We want to find the biaxial strain in the (001) plane at which TiSiGe (C2/c) has a strain normal to the plane of 0.4 %, give or take 0.1 %. The runs use PET-MAD-S 1.6 in UPET 0.3.1. Calculations are possible at -1.6, -0.8, +0.8 and +1.6 %, and at no other settings.

To begin, we calculate at −1.6 %. The result is 0.7 %.

Running +0.8 % next gives −0.4 %. This setting was chosen because the value was too high and a crystal that is stretched in a plane usually gets thinner across it.

Drawing a straight line through the last two points puts the target near −0.95 %. We run at −0.8 %, the closest setting we can use, and get 0.4 %.

The result falls within the tolerance, which completes the search.

The runs described above are collected below in the order they were made.

```json
[
  {"strain (%)": -1.6, "normal strain (%)": 0.7},
  {"strain (%)": 0.8, "normal strain (%)": -0.4},
  {"strain (%)": -0.8, "normal strain (%)": 0.4}
]
```